**Finding the biaxial strain in the (001) plane that gives Nb2AsP (Imm2) a chosen density**

Which biaxial strain in the (001) plane gives Nb2AsP (Imm2) a density of 7.291 g/cm³, within 0.009 g/cm³? We find out by calculation with vdW-DF-C09 in SIESTA 5.4.2. Only the settings -0.8, 0, +0.8 and +1.6 % are open to us.

The first run, at -0.8 %, gives 7.350 g/cm³.

At this point the value is too high. A known fact helps here: stretching a crystal usually lowers its density. It points the search toward 0 %. The value for 0 % is 7.292 g/cm³.

This meets the target within the tolerance. The search took two runs.